Searching among crystals that contain fluorine for a crystal with a prescribed density

Which of 11 crystals that contain fluorine has a density of 7.3 g/cm³, to within 0.3 g/cm³? To answer this, the density is calculated candidate by candidate with PBE, using the unnamed plane-wave code.

The table below gives the known mean atomic mass of all candidates.

| candidate | mean atomic mass (u) |
|---|---|
| CaF (zinc blende) | 29.54 |
| CuF (CsCl type) | 41.27 |
| Ba2F (R3m) | 97.89 |
| Tl3F2 (R-3m) | 130.23 |
| Na3SF (R-3c) | 24.01 |
| Ir2F (cubic Laves) | 134.48 |
| As2F (cubic Laves) | 56.28 |
| KF (P6_3/mmc) | 29.05 |
| Pd3F7 (Cmmm) | 45.22 |
| Y2F (Pn-3m) | 65.60 |
| NiF (P4mm) | 38.85 |

The choice of candidate follows a trend seen in earlier results for crystals that contain fluorine: where the mean atomic mass is higher, the density is mostly higher as well.

As the first candidate we take CaF. Its density comes out at 2.2 g/cm³.

The result is below the target, so we continue with Ba2F, a candidate with a higher mean atomic mass (97.89 u), and obtain 3.3 g/cm³.

This is too low, so the next candidate should have a higher mean atomic mass. We choose Ir2F, whose mean atomic mass is 134.48 u, and obtain 13.8 g/cm³.

The result is above the target, so we continue with Tl3F2, a candidate with a lower mean atomic mass (130.23 u), and obtain 9.0 g/cm³.

With the target set at 7.3 g/cm³, the computed values and the rule behind the search indicate that the crystal sought should have a mean atomic mass somewhere between 97.89 u and 130.23 u. None of the untried candidates lies in that range, so the search ends after four runs. The result that came nearest was 9.0 g/cm³, obtained for Tl3F2.